Find the share of Se replaced by S for which the mean nearest-neighbour distance of InSb3Te3Se3 (single layer) equals 2.707 Å, within 0.006 Å. The calculations use CHGNet 0.3.0 and run in the chgnet package. Calculations are available only at 0, 33.3, 66.7 and 100 %.

Start with 33.3 %. The calculation returns 2.745 Å.

This is too high. One run does not show which way to go. So a second run is made at 100 %. It gives 2.704 Å.

That is within the tolerance, and no further run is needed.